# Screening crystals that contain vanadium for a target transverse speed of sound

This search looks for a transverse speed of sound of 2.8 km/s, within 0.1 km/s, among 10 crystals that contain vanadium. Each candidate is calculated in turn, using r2SCAN in the unnamed plane-wave code.

The table lists the volume per atom of each candidate from earlier calculations.

| candidate | structure | volume per atom (Å³) |
|---|---|---|
| V2Cd2O7 | C2/m | 14.061 |
| HfNbV2N4 | P-6m2 | 9.836 |
| VSi2 | P6_422 | 12.492 |
| Ta2VMoC2 | P3m1 | 12.737 |
| TaVRuW | F-43m | 15.038 |
| TaV2B6 | R-3m | 8.291 |
| VWN2 | Imm2 | 9.365 |
| Nb2VCN2 | P-6m2 | 10.325 |
| VAu3 | P4/mmm | 16.848 |
| HfV3N4 | P4/mmm | 9.558 |

In earlier results for crystals that contain vanadium, the volume per atom and the transverse speed of sound mostly move in opposite directions. A larger volume per atom points to a lower transverse speed of sound. This guides the search.

1. We start with Nb2VCN2. It gives 5.1 km/s.
2. This is too high. So a crystal with a larger volume per atom is next: TaVRuW, with 15.038 Å³. It gives 2.8 km/s.

This crystal meets the target of 2.8 km/s. The search ends here.